Finding the thickness of a film with (110) faces that gives BP (zinc blende) a chosen mean nearest-neighbour distance

Calculations with PBE in GPAW 26.7.0 are used to find the thickness of a film with (110) faces at which the mean nearest-neighbour distance of BP (zinc blende) comes to 1.917 Å, within 0.001 Å. The available runs cover 6.4, 8, 9.6 and 11.3 Å and nothing in between.

A first run at 11.3 Å returns 1.940 Å.

The search began at one boundary of the settings, where the value proved too high. Moving to the only side left, it tries 9.6 Å and finds 1.934 Å.

Since the last step helped but fell short, the next run is at 6.4 Å, further in the same direction. It returns 1.918 Å.

The value meets the target of 1.917 Å within the tolerance. The search is complete after three runs.